We search 8 crystals that contain silicon for a maximum atomic spin moment of 4.405 μB, within 0.100 μB, with one HSE06 calculation in the unnamed plane-wave code per candidate.

Previously calculated volumes per atom of the candidates are given in the table below.

| candidate | volume per atom (Å³) |
|---|---|
| Ni2Ru2SiGe (P4mm) | 12.63 |
| MnCuAgSiTe4 (I-4) | 29.31 |
| V2Co4Si3Ge (Amm2) | 12.89 |
| TiCrSiC3 (P3m1) | 11.53 |
| MnCu2SiS4 (Pmn2_1) | 18.89 |
| Fe2PtSi (F-43m) | 12.88 |
| MgMnCu4Si2S8 (Pm) | 18.93 |
| CoSi (CsCl type) | 10.49 |

For crystals that contain silicon, earlier results indicate that the maximum atomic spin moment is mostly larger where the volume per atom is larger. This guides the choice.

We start with V2Co4Si3Ge, whose maximum atomic spin moment comes out as 2.331 μB. The value falls short of the target, so MgMnCu4Si2S8, with a larger volume per atom of 18.93 Å³, comes next and gives 4.470 μB. The search therefore ends here, with this crystal as the one sought.